The lattice parameter c of NaBiS2 (R-3m) is to be brought to 19.06 Å, within 0.07 Å, by a suitable choice of share of Na replaced by Li. The calculations use PBE in the unnamed code. Runs are possible at 0, 33.3, 66.7 and 100 %, and not at any setting in between.

At 33.3 %, the first run yields 19.98 Å. With the result too high and only one point so far, a second run at 0 % is needed. It yields 20.46 Å.

The last two results, joined by a straight line, reach the target at about 97 %. A run at 100 %, the nearest setting, gives 19.03 Å. Since this falls within the tolerance, the search is complete after three runs.